The goal is the biaxial strain in the (010) plane at which Cs2PdI2F4 (C2/m) has a band gap of 0.726 eV, to within 0.010 eV. Each run uses PBE in VASP. The choice of setting is limited to -1.2, 0, +1.2 and +2.4 %.

The first run, at 0 %, gives 0.691 eV.
The value is too low. One run cannot tell the direction. We try -1.2 % next and get 0.636 eV.
By a linear estimate, the target lies at about +0.8 %. The closest available setting is +1.2 %, and it gives 0.749 eV.
Result of the search: no setting fits. 0.726 eV sits between the values for the neighbours 0 % and +1.2 %, and both are too far off. The nearer is +1.2 %, at 0.749 eV. Joining the two results by a straight line gives about +0.7 %.

All runs described above appear below, in order.

| strain (%) | band gap (eV) |
|---|---|
| 0 | 0.691 |
| -1.2 | 0.636 |
| 1.2 | 0.749 |